We determine the pressure at which NiRuSi4 (R-3m) has a mean nearest-neighbour distance of 2.31 Å. The tolerance is 0.01 Å. Calculations use PBEsol as implemented in VASP 6.6.1. Calculations are available only at 0, 2.5, 5 and 10 GPa.

We begin with 0 GPa, which gives 2.35 Å. The current result is too high. It is known that pressure usually brings the atoms closer together. This points to 2.5 GPa, which yields 2.34 Å.

We draw a straight line through the last two results. It reaches the target at about 10.0 GPa. At 10 GPa, the nearest option, we obtain 2.31 Å. The search is complete after three runs, as this result lies within the tolerance.